We look for a crystal with a Young's modulus of 349.9 GPa, within 4.0 GPa, among 12 crystals of space group P3m1. Candidates are calculated one at a time with PET-OMat-S+D3(BJ), using UPET.

From earlier calculations, the volume per atom is already known for each candidate. The values are as follows.

```
candidate,volume per atom (Å³)
Al3Ga3AsP5,20.6
AlInAsP,24.1
In2SeS,27.7
Zn3HgS4,20.9
HgCdTe2,34.9
Mg6Te2Se3S,27.4
Al3GaIn4Se6S2,25.8
In4SeS3,27.1
ScAlGaN3,9.7
Zr3HfSe7S,24.0
Al2GaP2N,16.8
MgCd2Te2Se,31.9
```

Earlier results for crystals of space group P3m1 show that those with a larger volume per atom mostly have a lower Young's modulus. This guides the choice of candidates.

A first calculation for In2SeS gives a Young's modulus of 40.0 GPa.

This is too low, so the next candidate has a smaller volume per atom: ScAlGaN3, whose volume per atom is 9.7 Å³. It gives 348.0 GPa.

This crystal meets the requirement, and the search ends here.